Target: a band gap of 1.3 eV, within 0.1 eV. Candidates: 15 crystals that contain magnesium. Method: PBEsol in GPAW, one calculation per candidate.

For every candidate, earlier calculations provide the formation energy, listed below.

```
candidate         structure  formation energy (eV/atom)
Mg2N2O7                C2/m                     -0.9414
MgCuSn         half-Heusler                     -0.2106
MgAgAuSn              F-43m                     -0.2406
MgZn4CdO6                R3                     -1.5750
Lu2MgS4              spinel                     -1.8979
MgCu2           cubic Laves                     -0.1395
CaMgZn2Sn2Se8            C2                     -0.7044
MgZnCd2F8              Immm                     -2.4971
MgCo4O5                 I-4                     -1.0293
MgZn2CdO4              Amm2                     -1.5998
RbKMg2F6             P4/mmm                     -3.2742
MgS2                   R-3m                     -0.8893
MgZn3O4                  Pm                     -1.7636
MgHgS2                 R-3m                     -0.7708
LuMg3            Cu3Au type                     -0.0092
```

The choice is guided by a trend seen earlier for crystals that contain magnesium: those with a higher formation energy tend to have a smaller band gap.

Candidate one is MgCu2, and it gives 0.0 eV. Too low, so the next pick has a lower formation energy. That is MgHgS2, at -0.7708 eV/atom, and it comes out at 1.5 eV. Using a linear estimate, a formation energy of about -0.6866 eV/atom should hit the target. The best match left is CaMgZn2Sn2Se8, with -0.7044 eV/atom, and its result is 1.3 eV. This crystal fits the target, and the search ends here.